This section records a search among 13 crystals of space group Cmmm for one with a maximum zone-centre phonon frequency without LO shift of 364.92 cm⁻¹, within 20.00 cm⁻¹. Each candidate was calculated in turn with PBE in GPAW 26.7.0.

Earlier calculations give the volume per atom of all candidates, as listed below.

```
candidate  volume per atom (Å³)
HfSnO4                     12.7
HfSiO4                     10.5
Ca3ZnF8                    13.2
ZrTiGe2                    17.8
TiSiO4                      9.4
K2PbPCl                    34.5
HfW                        18.5
AlMo                       15.3
HfGeO4                     11.4
ZrSnO4                     12.8
Ca3BeF8                    12.9
TiMo                       15.9
WMo                        15.9
```

For crystals of space group Cmmm, earlier results indicate that a larger volume per atom mostly goes with a smaller value of maximum zone-centre phonon frequency without LO shift, and I chose the candidates with this in mind.

1. The first candidate is HfGeO4, and its maximum zone-centre phonon frequency without LO shift comes out as 782.85 cm⁻¹.
2. That is too high, so I turned next to a crystal with a larger volume per atom: HfW, whose volume per atom is 18.5 Å³. It gives 151.70 cm⁻¹.
3. That is too low, so I turned next to a crystal with a smaller volume per atom: Ca3ZnF8, whose volume per atom is 13.2 Å³. It gives 392.73 cm⁻¹.
4. Too high, so I looked for a larger volume per atom and took AlMo (15.3 Å³). The result is 351.25 cm⁻¹.

This crystal is the one I was looking for.